We search 12 crystals of four elements for an effective hole mass of 1.279 mₑ. The tolerance is 0.100 mₑ. Candidates are calculated one after the other with revPBE in GPAW 26.7.0. Before these calculations, all structures had been relaxed with PBEsol. The band gap of the candidates, from earlier calculations, is listed below.

```
candidate    structure  band gap (eV)
Ga6SbAsP4           Pm           0.61
Si4GeSnN8           Pm           2.83
Zr2TiSiO8        I-4m2           3.51
TiSiSn2O8        I-4m2           2.08
Sc2AlGaS6           Cm           1.29
YAlGaN3             Cm           2.47
TiSnPb2O6         P4mm           1.73
Rb2LiBiCl6      P4/mmm           1.58
Al2GaIn3N6          Cm           0.83
Zn3Cd3Te5Se         Cm           0.53
ZrSnPb2O6         Pmm2           2.30
Al3Ga2AsP4          Cm           1.62
```

In earlier results for crystals of four elements, a larger effective hole mass mostly comes with a larger band gap. Candidates are chosen with this in mind.

First, ZrSnPb2O6: the effective hole mass is 0.651 mₑ. Since this is too low, a crystal with a larger band gap is taken next: Si4GeSnN8, with a band gap of 2.83 eV, which gives 1.214 mₑ. It meets the target within the tolerance. The search ends after two runs.